Finding among films that contain cobalt a crystal with a target ionisation energy

The exercise asked which of 10 films that contain cobalt had an ionisation energy of 3.68 eV, within 0.10 eV. The ionisation energy was calculated with PBEsol in VASP 6.6.1, one candidate at a time.

The table below lists the mean nearest-neighbour distance of each candidate, taken from earlier calculations.

```
candidate          crystal structure    film  mean nearest-neighbour distance (Å)
CoAgO2(11-20)                   R-3m   5.7 Å                                1.891
LiCo2AgO4(010)                  C2/m   5.7 Å                                1.892
Ta2CoO6(001)                P4_2/mnm   4.5 Å                                1.848
Y2CoAgBi2(11-20)                 R3m   4.6 Å                                2.616
Y2CoAgSb2(11-20)                 R3m   9.1 Å                                2.649
Cs2ScCoBr6(10-10)              P-3m1  13.1 Å                                2.806
ZrCoBi(110)             half-Heusler   8.7 Å                                2.527
CdCoF4(010)                     Cmmm   6.9 Å                                2.067
AlCoO3(0001)                     R-3   8.6 Å                                1.825
CoPtSeO(11-20)                   R3m   6.1 Å                                1.973
```

For films that contain cobalt, earlier results indicated that a larger mean nearest-neighbour distance mostly went with a lower ionisation energy. We used this to choose among the candidates.

We began with Ta2CoO6(001) and obtained 8.09 eV.

The last value exceeded the target, so Cs2ScCoBr6(10-10), with its larger mean nearest-neighbour distance of 2.806 Å, was calculated next, giving 3.30 eV.

From the last two results, a linear estimate gave a mean nearest-neighbour distance of about 2.730 Å. Of those not yet calculated, Y2CoAgSb2(11-20) was nearest at 2.649 Å. It gave 3.61 eV.

With the value inside the tolerance around the target of 3.68 eV, this crystal was the answer, found after three runs.